This section follows a search through 10 crystals that contain indium for a formation energy of −0.49 eV/atom, with a tolerance of 0.05 eV/atom, where each candidate was calculated in turn with PET-OMAD-S in UPET. The following table gathers the volume per atom of the candidates, taken from earlier calculations.

| candidate | structure | volume per atom (Å³) |
|---|---|---|
| In6Sb3AsP2 | Pmm2 | 30.23 |
| Sc3In2N5 | Immm | 11.71 |
| In2S3 | R-3c | 21.98 |
| Na3YIn2S6 | C2/m | 21.25 |
| LuScInN3 | Imm2 | 12.17 |
| AlInSbAs3 | Imm2 | 28.03 |
| Ga3In4BSb8 | P3m1 | 29.88 |
| YInN2 | P3m1 | 16.58 |
| ZrHf2In3C6 | P2/m | 13.01 |
| AlGaIn6Sb4As4 | Pm | 29.89 |

Since earlier results for crystals that contain indium mostly pair a larger volume per atom with a higher formation energy, candidates were chosen with this in mind.

1. The first candidate is AlInSbAs3, whose formation energy comes out as 0.02 eV/atom.
2. To bring the value down, the search moves to a smaller volume per atom and takes Na3YIn2S6 (21.25 Å³), which gives −1.22 eV/atom.
3. Since the result lies below the target, the next candidate has a larger volume per atom. It is In2S3, at 21.98 Å³, and it gives −0.58 eV/atom.

After three runs, the search closes without finding the crystal. The rule that guided it, applied to the values obtained, calls for a volume per atom from 21.98 Å³ to 28.03 Å³, but no remaining candidate has a volume per atom in that range. The closest value came from In2S3, which gave −0.58 eV/atom.